This section searches 14 crystals of space group P-4m2 for a volume per atom of 6.95 Å³ ± 0.90 Å³. Calculations use HSE06 in VASP 6.6.1, one candidate at a time. Mean atomic mass is already known for each candidate:

| candidate | mean atomic mass (u) |
|---|---|
| GaAgTe2 | 108.20 |
| GaAgSe2 | 83.88 |
| Al3CuAs2Se2 | 56.53 |
| AlB2N3 | 15.10 |
| Ti2PdPtGe2 | 90.42 |
| Ga3CuAs2Te2 | 84.72 |
| Ga3CuP2Te2 | 73.73 |
| MnBeSe2 | 55.47 |
| AgGaS2 | 60.43 |
| ZrSnO4 | 45.66 |
| MgCdTe2 | 97.98 |
| HgPbS2 | 117.98 |
| In2BiAs | 128.39 |
| B2AsN | 27.64 |

Earlier results for crystals of space group P-4m2 show that those with a higher mean atomic mass mostly have a larger volume per atom. This guides the choice of candidates.

AgGaS2 is calculated first. Result: 21.60 Å³. The value is too high. AlB2N3, whose mean atomic mass is lower at 15.10 u, is calculated next and gives 7.19 Å³. This crystal fits the search, which ends after two runs.